## Finding a crystal with a chosen mean nearest-neighbour distance among crystals of space group R-3m

Here we search 10 crystals of space group R-3m for a mean nearest-neighbour distance of 2.359 Å within 0.030 Å. We run PBEsol+D3(BJ) calculations in GPAW 26.7.0, one candidate after the other.

The mean atomic mass of all candidates is known beforehand and is given in the table.

```json
[
  {"candidate": "ZnPbS2", "mean atomic mass (u)": 84.2},
  {"candidate": "LiICl2", "mean atomic mass (u)": 51.2},
  {"candidate": "Sb2Se3", "mean atomic mass (u)": 96.1},
  {"candidate": "Na2BrCl", "mean atomic mass (u)": 40.3},
  {"candidate": "CdPbS2", "mean atomic mass (u)": 95.9},
  {"candidate": "MgCl2", "mean atomic mass (u)": 31.7},
  {"candidate": "LiAlO2", "mean atomic mass (u)": 16.5},
  {"candidate": "GaCuO2", "mean atomic mass (u)": 41.3},
  {"candidate": "HgPbS2", "mean atomic mass (u)": 118.0},
  {"candidate": "NaInH4", "mean atomic mass (u)": 23.6}
]
```

Among crystals of space group R-3m, a higher mean atomic mass has mostly gone with a larger mean nearest-neighbour distance in earlier results. This tells us where to look first. We begin with ZnPbS2, which gives 2.619 Å. That is too high, so we turn to a crystal with a lower mean atomic mass: LiICl2, with 51.2 u. It gives 2.349 Å. This crystal meets the target of 2.359 Å within the tolerance, so it is the one we were looking for. The search took two runs.